We sought the pressure at which the minimum optical phonon frequency of Te2C (Pa-3) reached 25.18 cm⁻¹ to within 0.60 cm⁻¹, using r2SCAN+D3(BJ) calculations in VASP. Runs were possible only at 0, 1.5, 3 and 6 GPa.

We started at 0 GPa, which gave 17.97 cm⁻¹.

With the first run at one end of the range and its value too low, the remaining settings all lay on one side. We ran 3 GPa next and obtained 25.52 cm⁻¹.

This met the target of 25.18 cm⁻¹ within the tolerance after two runs in total.